At which biaxial strain in the (0001) plane does the in-plane stress of Zn3HgS4 (P3m1) come to 1.7 GPa, within 0.2 GPa? The search answers this with PBE calculations in VASP. Calculations are available only at -1.5, -0.75, +0.75 and +1.5 %.

The first run is at +0.75 %. It gives 0.9 GPa.

A result that is too low calls for a change of setting. The change is chosen because more stretching needs more tensile stress. +1.5 % is taken next. It yields 1.7 GPa. The target of 1.7 GPa is reached within the tolerance. The search ends after two runs.